## A search among films that contain zinc for a given electron affinity

The goal is an electron affinity of 3.6 eV, within 0.1 eV, among 9 films that contain zinc. The candidates are calculated one by one with PBEsol in Quantum ESPRESSO. Below is the band gap of every candidate as obtained in earlier calculations.

<table>
<tr><th>candidate</th><th>crystal structure</th><th>film</th><th>band gap (eV)</th></tr>
<tr><td>ZnHgO2(11-20)</td><td>P3m1</td><td>5.0 Å</td><td>1.541</td></tr>
<tr><td>MnZnCl2F2(100)</td><td>Cmmm</td><td>10.2 Å</td><td>0.778</td></tr>
<tr><td>ScZnAlO4(11-20)</td><td>R3m</td><td>6.5 Å</td><td>2.610</td></tr>
<tr><td>Zn4CdTe2Se3(11-20)</td><td>R3m</td><td>4.2 Å</td><td>2.319</td></tr>
<tr><td>Mg3Zn2O5(010)</td><td>Immm</td><td>4.2 Å</td><td>2.385</td></tr>
<tr><td>ZnSe(10-10)</td><td>wurtzite</td><td>13.8 Å</td><td>1.588</td></tr>
<tr><td>Zn2TeSe(11-20)</td><td>R3m</td><td>8.3 Å</td><td>1.730</td></tr>
<tr><td>ZnHg4Se5(11-20)</td><td>R3m</td><td>8.5 Å</td><td>0.696</td></tr>
<tr><td>Zn2SiO4(010)</td><td>Pbam</td><td>9.4 Å</td><td>2.058</td></tr>
</table>

Among films that contain zinc, a larger band gap has mostly gone together with a smaller electron affinity in earlier results. We use this to choose the next candidate.

For ZnSe(10-10), the first candidate, the calculation yields 4.1 eV. Because the result is too high, we choose Zn2SiO4(010) next, whose band gap of 2.058 eV is larger. Its value is 3.6 eV. With this result the search is complete, as this crystal is the one we set out to find.